The target is a density of 5.05 g/cm³ for ZnCd3Se2S2 (Pm), within 0.01 g/cm³. The setting to vary is the biaxial strain in the (001) plane. Each run uses PBEsol in VASP. The available settings are -2.4, -1.2, 0, +1.2 and +2.4 %, and no others.

At 0 %, the first run gives 5.19 g/cm³. The result is too high. Recall that stretching a crystal usually lowers its density. We therefore try +1.2 % and get 5.12 g/cm³. From the last two runs, a straight line puts the target at about +2.4 %. The nearest setting is +2.4 %. There we get 5.05 g/cm³. 5.05 g/cm³ at +2.4 % meets the target. Done after three runs.